# Tuning the minimum direct gap of TiO2 (I4_1/amd) through the biaxial strain in the (001) plane

Calculations with PBEsol in the unnamed plane-wave code locate the biaxial strain in the (001) plane at which the minimum direct gap of TiO2 (I4_1/amd) comes to 2.300 eV, accepting a deviation of 0.007 eV. We compute this quantity only at 0, +1, +2 and +3 %.

The search begins at 0 %, which yields 2.442 eV. Because the first run sits at an extreme setting and its value exceeds the target, every remaining candidate lies on one side. The next run uses +2 % and yields 2.338 eV.

The straight line through the two most recent points crosses the target at roughly +2.7 %. Running at +3 %, as close as the settings allow, gives 2.299 eV. This result lies within the tolerance, and the search ends.

The runs appear below in the sequence in which we performed them.

| strain (%) | minimum direct gap (eV) |
|---|---|
| 0 | 2.442 |
| 2 | 2.338 |
| 3 | 2.299 |